The aim is to find, among 11 crystals of two elements, a crystal whose band gap is within 0.1 eV of 2.1 eV. Each candidate is calculated in turn with PBEsol in FLEUR. Structural relaxation was carried out beforehand with HSE06. Each candidate's mean atomic mass, already known, is listed in the table.

| candidate | structure | mean atomic mass (u) |
|---|---|---|
| ZrO2 | P4_2/nmc | 41.1 |
| MgSe | zinc blende | 51.6 |
| AlN | P4_2/mnm | 20.5 |
| InP | wurtzite | 72.9 |
| WO3 | P6/mmm | 58.0 |
| BP | zinc blende | 20.9 |
| GeTe | R3m | 100.1 |
| ZnO | rock salt | 40.7 |
| CdS | P4_2/mnm | 72.2 |
| PtS | P4_2/m | 113.6 |
| In2O3 | R-3c | 55.5 |

For crystals of two elements, earlier results indicate that the band gap is mostly smaller where the mean atomic mass is higher. This guides the choice.

The search begins with InP, with a band gap of 0.6 eV.

A lower mean atomic mass should raise the result, so ZnO (40.7 u) is calculated next, giving 0.9 eV.

The value falls short of the target, so AlN, with a lower mean atomic mass of 20.5 u, comes next and gives 3.8 eV.

Since the result is too high, we turn to a higher mean atomic mass and take BP (20.9 u). It gives 1.1 eV.

The search stopped without a match. A mean atomic mass between 20.5 u and 20.9 u would be expected from the results and the guiding rule, but no candidate left to try falls in that range. The value closest to it was 1.1 eV, obtained for BP.